Using MACE-MPA-0 in MACE, we look for the thickness of a film with (110) faces that brings the mean nearest-neighbour distance of Li (fcc) to 2.9059 Å, within 0.0009 Å. The runs are restricted to 6.1, 7.6, 9.2 and 10.7 Å. No other settings can be used.

At 9.2 Å, the first value obtained is 2.9139 Å.

The value is too high, but one run alone does not tell us which way to move. A second run at 7.6 Å gives 2.9057 Å.

The target is reached at 7.6 Å, with a value of 2.9057 Å. The search took two runs.